### Control of band gap in Sc2Ge2Se2S3 (P3m1) by biaxial strain in the (0001) plane

The aim is to find the biaxial strain in the (0001) plane that brings the band gap of Sc2Ge2Se2S3 (P3m1) to 0.890 eV with a tolerance of 0.005 eV. Calculations are carried out at the PBEsol level in Quantum ESPRESSO 7.5. The calculations employ structures relaxed in advance with rVV10. The settings considered here are limited to -1, -0.5, 0, +0.5 and +1 %.

At 0 %, the first run returns 0.867 eV. The value is too low. Since one run alone does not show which way to proceed, a further run is made at +0.5 %, which yields 0.843 eV. A straight line through the last two runs reaches the target at approximately -0.48 %. The nearest available setting, -0.5 %, gives 0.891 eV. This value meets the target within the tolerance, and no further calculations are required.